Using MACE-MPA-0 in MACE 0.3.16, we looked for the share of In replaced by Al at which the lattice parameter c of ScIn2N3 (Cc) equals 6.26 Å to within 0.04 Å. Only the settings 0, 25, 50, 75 and 100 % are available for runs, so the search is limited to these.

At 25 %, the first calculation yields 6.58 Å.

Because the result is too high and the trend is not yet known, a second calculation follows at 50 %, with 6.37 Å.

That moved in the right direction without reaching the target, so we continue to 100 % and get 5.91 Å.

The target now lies between the results at 50 % and 100 %, so the next run is at 75 %, between the two. It gives 6.24 Å.

The result is within the tolerance, which completes the search after four runs.

Between the runs, the value of 6.26 Å would be hit exactly at around 71.2 %.